The task is to find the pressure at which BeAl (WC type) has a density of 2.502 g/cm³, to within 0.020 g/cm³. The calculations use rev-vdW-DF2 in VASP. Only the following settings are available for runs: 0, 4, 8, 12 and 16 GPa.

A first calculation at 0 GPa yields 2.331 g/cm³. At this stage the value is too low. Physics helps with the next step: pressure raises the density. We therefore choose 4 GPa, which gives 2.428 g/cm³. Drawing a straight line through the last two results, we expect the target near 7.1 GPa. We run at 8 GPa, the closest setting available, and obtain 2.515 g/cm³. That is within the tolerance, and the search is complete.